**Tuning the density of Nb (bcc) by biaxial strain in the (001) plane**

At what biaxial strain in the (001) plane would the density of Nb (bcc) reach 8.76 g/cm³, within 0.01 g/cm³? Calculations with PBEsol in the unnamed code were used to find out. Only a fixed set of settings was available for the simulations: 0, +0.8, +1.6 and +2.4 %.

The first run, at 0 %, gave 8.82 g/cm³. With the current value too high, the search drew on a basic fact: stretching a crystal usually lowers its density. Following it, the next run was made at +1.6 % and gave 8.70 g/cm³. Fitting a straight line to the last two runs gave an estimate of about +0.80 %. The closest available setting was +0.8 %, and it yielded 8.76 g/cm³. This matched 8.76 g/cm³ closely enough, and the search was complete.